Matching a required band gap among crystals that contain yttrium

The task is to find, among 9 crystals that contain yttrium, one with a band gap of 0.8 eV within 0.1 eV. Candidates are calculated one by one with PBEsol in Quantum ESPRESSO 7.5.

Known values of the mean atomic mass for all candidates:

```
candidate	structure	mean atomic mass (u)
YAuSeO	R3m	95
YGaInN3	Imm2	53
Y3SbP2	Immm	75
Y4AlGaIn4N10	P2/m	53
YSn3	Cu3Au type	111
YScIn2N4	P4mm	52
Y3AlO6	R3	39
Y2Sc2GaN5	Cm	41
YTaS4	P-4m2	66
```

The search is guided by a trend seen in earlier results for crystals that contain yttrium: where the mean atomic mass is higher, the band gap is mostly smaller.

1. For the first candidate, Y3SbP2, the band gap comes out as 0.0 eV.
2. Too low, so the search moves to a lower mean atomic mass. The choice is YTaS4, with 66 u, which gives 0.0 eV.
3. To raise the result, a crystal with a lower mean atomic mass is taken: YGaInN3 (53 u). Its result is 0.7 eV.

Its result meets the target of 0.8 eV within the tolerance, and the search among the crystals ends.